# Adjusting the mean nearest-neighbour distance of RbLaTa2O7 (P4/mmm) by biaxial strain in the (110) plane

This section follows a search for the biaxial strain in the (110) plane at which the mean nearest-neighbour distance of RbLaTa2O7 (P4/mmm) equals 2.116 Å within 0.001 Å, using r2SCAN in VASP 6.6.1. We cannot choose the setting freely, because runs are possible only at 0, +1, +2 and +3 %.

We start at 0 % and obtain 2.112 Å. As stretching a crystal usually moves its atoms apart, and the present value is too low, the search moves towards +1 %. With this setting we obtain 2.116 Å. This agrees with the target within the tolerance, which concludes the search.